Films that contain indium: screening by ionisation energy

Which of 10 films that contain indium has an ionisation energy of 5.626 eV, within 0.040 eV? To answer this, the ionisation energy is computed for each candidate in turn, with PBEsol in the unnamed plane-wave code.

The band gap of each candidate, known from earlier calculations, is listed in the following table.

\begin{tabular}{lrrr}
\hline
candidate & crystal structure & film & band gap (eV) \\
\hline
In5Sb2P3(11-20) & R3m & 4.3 Å & 1.428 \\
In3AsP2(11-20) & P3m1 & 4.2 Å & 1.655 \\
InSb(001) & Pa-3 & 7.9 Å & 0.482 \\
AlIn4As2P3(11-20) & R3m & 4.2 Å & 1.732 \\
Sc5Al5In10Sb4N16(010) & – & 8 Å, Sb at the surface & 0.920 \\
GaIn3P4(010) & Cm & 10.2 Å & 0.973 \\
GaInSbAs(11-20) & P3m1 & 4.3 Å & 1.487 \\
BeInN(001) & Cmce & 5.0 Å & 0.856 \\
AlIn2P3(11-20) & P3m1 & 4.1 Å & 1.901 \\
In2Ag3BiO6(010) & C2/m & 5.1 Å & 1.145 \\
\hline
\end{tabular}

For films that contain indium, a larger band gap has in earlier results usually been accompanied by a higher ionisation energy. The next candidate was selected accordingly.

1. The search begins with InSb(001), which gives 4.459 eV.
2. This result is too low, so a crystal with a larger band gap is taken next: AlIn4As2P3(11-20), with 1.732 eV. It gives 5.405 eV.
3. The result lies below the target, so AlIn2P3(11-20), whose band gap is larger at 1.901 eV, is calculated next. It yields 5.637 eV.

This crystal is therefore the one sought.